Search over biaxial strain in the (001) plane for a chosen band gap of TiO2 (I4_1/amd)

For TiO2 (I4_1/amd), the biaxial strain in the (001) plane is varied until the band gap reaches 2.067 eV within 0.020 eV. Each run is a PBEsol calculation in VASP 6.6.1. Results are available for -2, -1, 0, +1 and +2 %, and nowhere in between.

The first run, at -1 %, gives 2.186 eV.
One run cannot show the direction, and this one came out too high. The next run, at -2 %, gives 2.306 eV.
Following a straight line through the last two points, the target should be reached near 0.0 %. At 0 %, the closest available setting, the result is 2.077 eV.
With the target of 2.067 eV met within the tolerance, the search ends.